Finding the biaxial strain in the (10-10) plane that gives YRu3Si2 (P6/mmm) its target density

This memo tracks a search: for YRu3Si2 (P6/mmm), what biaxial strain in the (10-10) plane brings the density to 7.82 g/cm³ within 0.02 g/cm³? Each run uses PBEsol in VASP 6.6.1. The settings available for runs are -2, -1, 0, +1 and +2 %, and only those.

We start at 0 % and get 7.89 g/cm³. So far the result is too high. We know that stretching a crystal usually lowers its density, so that points to +2 % as the next setting. It gives 7.74 g/cm³. A straight line through the last two runs reaches the target at about +0.9 %. The nearest available setting is +1 %, which gives 7.82 g/cm³. That result is within the tolerance, which wraps up the search after three runs.